The aim is to establish the biaxial strain in the (11-20) plane for which the in-plane stress of CoNiPd (P3m1) lies within 1.00 GPa of -12.31 GPa. To this end, runs at several settings were made with PBEsol in VASP 6.6.1. Calculations can be performed only at the following settings: -3, -1.5, +1.5 and +3 %.

The first run, at -1.5 %, gives -6.03 GPa. The next run uses -3 % and gives -11.96 GPa. This setting was chosen because the value so far was too high, and more stretching needs more tensile stress. This result agrees with the target of -12.31 GPa within the tolerance, and the search ends after two runs.